Screening crystals that contain bromine for a target band gap

The search covers 13 crystals that contain bromine, with the goal of a band gap of 0.37 eV within 0.09 eV. One candidate at a time is calculated with PBE+D3(BJ), run in GPAW. The formation energy of each candidate is already known from earlier calculations and is listed in the table below.

```
candidate,formation energy (eV/atom)
Be2BiBr (P3m1),0.2369
BiSbBr6 (C2),-0.9116
Mg2BrCl3 (C2/m),-1.9462
NaBiAsBr (R3m),-0.7725
ZrMoPBr (Pmm2),-0.6562
Ru2BrCl5 (Amm2),-0.6334
Br2Cl3F3 (Cm),-0.5502
Ga2SbBr (Cm),-0.2532
VSbBr8 (P2),-0.8623
Bi4AsTe4Br (C2/m),-0.2308
ZnCdAsBr (R3m),-0.2696
NbBr2Cl2 (Cm),-1.2745
InAuBr4 (C2/m),-0.6705
```

The search is guided by a trend seen in earlier results for crystals that contain bromine, where a higher formation energy mostly comes with a smaller band gap.

1. For NaBiAsBr, the first candidate, the result is 0.84 eV.
2. The result lies above the target, so the next choice is Ru2BrCl5, with a higher formation energy of −0.6334 eV/atom. This gives 0.00 eV.
3. A straight line through the last two results puts the target at a formation energy of about −0.6947 eV/atom. Of the candidates left, InAuBr4 (−0.6705 eV/atom) comes nearest, and it gave 0.54 eV.
4. The value is above the target. The next candidate therefore has a higher formation energy: ZrMoPBr, at −0.6562 eV/atom, gives 0.00 eV.

In total the search used four runs. By the results obtained and the rule that steered the choice of candidates, the crystal being sought should have a formation energy somewhere between −0.6705 eV/atom and −0.6562 eV/atom. Since none of the remaining candidates lies in this range, the search ends without finding one. Among the results, InAuBr4 came closest with 0.54 eV.